Among 14 films with (101) faces, we look for one whose minimum direct gap comes to 1.086 eV within 0.200 eV, calculating the minimum direct gap with PBEsol in the unnamed code for one candidate after another. Previous calculations have already established the mean nearest-neighbour distance of the candidates, and these values are listed here.

```
candidate      crystal structure                     film  mean nearest-neighbour distance (Å)
BeO(101)                P4_2/mnm                    7.0 Å                               1.5478
ScVO4(101)                I4_1/a                   13.2 Å                               1.7803
CaMoO4(101)               I4_1/a                    4.7 Å                               1.8440
Zr5Se2O8(101)                  –  15 Å, Se at the surface                               2.1829
Ge3S2O4(101)                   –    7 Å, S at the surface                               1.9476
NaMgAs(101)               P4/nmm                   11.2 Å                               2.7450
MgTaNbO6(101)            P-42_1m                    8.4 Å                               1.8981
YVO4(101)                 I4_1/a                   13.7 Å                               1.8030
HfGeO4(101)               I4_1/a                   13.2 Å                               1.8254
LaNbO4(101)               I4_1/a                    4.9 Å                               1.9156
HfO2(101)               P4_2/nmc                    5.8 Å                               2.0836
Sr3Al2O6(101)             I4/mmm                   11.0 Å                               2.0169
SiO2(101)               P4_12_12                   12.3 Å                               1.6224
TeO2(101)               P4_12_12                    4.1 Å                               1.9119
```

Earlier results for films with (101) faces show that those with a larger mean nearest-neighbour distance mostly have a smaller minimum direct gap. This guides the choice among the candidates.

1. Taking MgTaNbO6(101) as the first candidate, we obtain a minimum direct gap of 2.891 eV.
2. The value is above the target, and the next candidate is therefore Zr5Se2O8(101), whose mean nearest-neighbour distance of 2.1829 Å is larger. Its result is 1.255 eV.

The value lies within the tolerance, so this is the crystal the search was meant to find.